Our task is to find, among 11 crystals of space group P3m1, a crystal whose maximum zone-centre phonon frequency without LO shift is 656.60 cm⁻¹, within 20.00 cm⁻¹. We use PET-OMAD-S in UPET 0.3.1 and calculate one candidate after another. Before we start, it helps to look at the volume per atom of each candidate. These values come from earlier calculations:

```
candidate,volume per atom (Å³)
Si3Ge,20.6
Hf2TiC2N,11.2
GaAlN2,10.9
Ga2InBiSb2,31.6
Ta2V2CN,11.9
Al6As5P,22.5
Zn3Cd3Se5S,24.6
SiSnC,17.9
Ga2BSb3,24.7
Mg3TeS2,25.8
In2BSb2P,25.5
```

Earlier results for crystals of space group P3m1 show that those with a larger volume per atom mostly have a lower maximum zone-centre phonon frequency without LO shift. We use this to guide our choice.

1. We begin with Mg3TeS2, and the result is 366.32 cm⁻¹.
2. Since the result is too low, the next candidate should have a smaller volume per atom. We take Ta2V2CN (11.9 Å³) and get 670.75 cm⁻¹.

So this is the crystal we were looking for, and the search stops here after two runs.